To find the pressure for which the mean nearest-neighbour distance of WS3 (P4/ncc) is 2.174 Å (within 0.001 Å), I ran a series of PBEsol calculations in Quantum ESPRESSO. Only 0, 1.5, 3 and 6 GPa can be used as settings.

At 6 GPa, the first calculation yields 2.168 Å.

At this point the result was too low. It is known that pressure usually brings the atoms closer together, so the next run used 3 GPa and gave 2.174 Å.

This is within the tolerance of the target, so I stopped the search here.